We search 8 crystals with the half-Heusler structure that contain arsenic for a minimum optical phonon frequency of 168.9 cm⁻¹, within 7.0 cm⁻¹, calculating one candidate at a time with PET-OMat-S in UPET. For every candidate, the mean atomic mass is known in advance:

```
candidate  mean atomic mass (u)
NiSiAs                     53.9
TiCoAs                     60.6
ZnAuAs                    112.4
ZrCoAs                     75.0
TmNiAs                    100.8
MnPtAs                    108.3
ZnHgAs                    113.6
LiHgAs                     94.2
```

Within crystals with the half-Heusler structure that contain arsenic, earlier results link a higher mean atomic mass to a lower minimum optical phonon frequency in most cases. This points the search to the next candidate. First comes MnPtAs, whose minimum optical phonon frequency is 155.8 cm⁻¹. Too low. The next candidate should have a lower mean atomic mass, so we take TmNiAs (100.8 u). Its result is 172.5 cm⁻¹. This crystal is therefore the one sought, and the search ends after two runs.